## Search over biaxial strain in the (0001) plane for a target mean nearest-neighbour distance of FeCuSe2 (P3m1)

We search for the biaxial strain in the (0001) plane that brings the mean nearest-neighbour distance of FeCuSe2 (P3m1) to 2.383 Å ± 0.001 Å, using PBE in VASP. Calculations are available only at -1.5, -0.75, 0, +0.75 and +1.5 %.

Starting from 0 % gives 2.380 Å. The current value is too low. It is known that stretching a crystal usually moves its atoms apart. Accordingly, +1.5 % comes next and yields 2.388 Å. A straight line through the two latest results crosses the target at roughly +0.56 %. With +0.75 % as the nearest available setting, the run gives 2.384 Å. This meets the target within the tolerance, which ends the search.

The runs, in the order in which they were made:

```
strain (%)  mean nearest-neighbour distance (Å)
0                                         2.380
1.5                                       2.388
0.75                                      2.384
```